Finding the pressure that gives AlInSe3 (R-3c) the wanted lattice parameter c

For AlInSe3 (R-3c) we search for the pressure that gives a lattice parameter c of 16.1903 Å within 0.0500 Å. Each run is a PET-OMat-S+D3(BJ) calculation in UPET 0.3.1. The setup allows runs at 0, 2, 4, 6 and 8 GPa and at nothing in between.

Our first setting is 6 GPa. It gives 16.4328 Å. Our last value was too high, and since pressure usually shortens the lattice parameters, we know where to look next. The run at 8 GPa gives 16.1943 Å. That is within the tolerance, so the search ends here.